Our target is a density of 6.178 g/cm³ for ScIn3O6 (R3), with a tolerance of 0.008 g/cm³. The quantity to vary is the biaxial strain in the (0001) plane. Calculations are done with MACE-MPA-0 in MACE. The allowed settings are -0.8, 0, +0.8 and +1.6 %, and no others.

We begin at +1.6 %. The result is 6.131 g/cm³. The value so far is too low. We know that stretching a crystal usually lowers its density. This tells us which side to search. The next setting is 0 %, and it gives 6.233 g/cm³.

A straight line through the last two runs reaches the target at about +0.86 %. The nearest available setting is +0.8 %. It gives 6.182 g/cm³. The result at +0.8 %, 6.182 g/cm³, is close enough to 6.178 g/cm³. We stop after three runs.